Which pressure gives the minimum optical phonon frequency we want for AlNi3 (Fm-3m)

Goal: find the pressure that brings the minimum optical phonon frequency of AlNi3 (Fm-3m) to 198.91 cm⁻¹, give or take 1.00 cm⁻¹. Method: PBEsol, code: VASP 6.6.1. Calculations can be done at 0, 3, 6 and 12 GPa, and at no other setting.

We start at 0 GPa and get 190.24 cm⁻¹.
Because the first run already used an extreme setting and its value was too low, the search can only move in one direction. We tried 3 GPa next, which gives 198.51 cm⁻¹.
The result lies within the tolerance, and we stop the search at this point.